Selecting one of the crystals of space group P-4m2 by minimum direct gap

This section searches 12 crystals of space group P-4m2 for one with a minimum direct gap of 1.8 eV within 0.1 eV. Each candidate's minimum direct gap is calculated in turn with HSEsol, using VASP. Each structure had already been relaxed with PBE, and these calculations were performed on the resulting geometries.

The table below lists the known mean atomic mass of each candidate.

```
candidate  mean atomic mass (u)
Cd2SeS                     84.0
InCuTe2                   108.4
ZnCdO2                     52.4
HfTiO4                     48.4
AlBP2                      24.9
Si3Sn                      50.7
Si5Ge6Sn                   57.9
Hf3TiSe8                  101.3
ZrGeO4                     38.0
AlInP2                     50.9
ZrTi3O8                    30.2
Al2SbAs                    62.7
```

Earlier results for crystals of space group P-4m2 show that those with a higher mean atomic mass mostly have a smaller minimum direct gap, and this guides the choice of candidates. HfTiO4 is taken first, and its minimum direct gap is 3.9 eV. This is too high, so a crystal with a higher mean atomic mass comes next: Hf3TiSe8, whose mean atomic mass is 101.3 u. It gives 0.7 eV. Linear estimate from the last two results: mean atomic mass about 83.1 u. Closest remaining candidate: Cd2SeS, at 84.0 u. Result: 1.6 eV. The result lies below the target. The next choice, Al2SbAs, has a lower mean atomic mass of 62.7 u and gives 1.8 eV. The result is within tolerance of the target, which identifies this as the crystal sought.